The question here is which of 10 crystals that contain lithium has a formation energy of −0.56 eV/atom, within 0.09 eV/atom. The formation energy is calculated for one candidate at a time with PBEsol in the unnamed plane-wave code. Earlier calculations already provide the volume per atom for every candidate, and these values are collected in the following table.

```
candidate       structure  volume per atom (Å³)
Li2Cu2TeO6           C2/m                 10.78
LiMg14Ti             Amm2                 21.74
LiTi2BiO6              R3                 11.29
LiAlO2               R-3m                  8.04
Na3Li3CdBr8          C2/m                 24.65
LiGaAu       half-Heusler                 18.09
Li12Au4SO11          Amm2                 11.11
LiCdAuSn            F-43m                 18.76
LiMn2O3              C2/c                  9.25
NaLiSe2              P3m1                 21.93
```

Among crystals that contain lithium, earlier results show that those with a larger volume per atom mostly have a higher formation energy. This guides the choice of the next candidate.

1. Starting the search, LiCdAuSn is calculated first and gives −0.29 eV/atom.
2. Since the result lies above the target, a crystal with a smaller volume per atom is taken next: LiGaAu, at 18.09 Å³, which gives −0.33 eV/atom.
3. This is too high, so the next candidate should have a smaller volume per atom. The choice is LiTi2BiO6, whose volume per atom is 11.29 Å³, and it gives −2.51 eV/atom.

The search ends here without a match. Taken together, the results so far and the rule that guided the search place the wanted crystal at a volume per atom between 11.29 Å³ and 18.09 Å³, yet none of the untried candidates falls in that range. The closest result came from LiGaAu, at −0.33 eV/atom.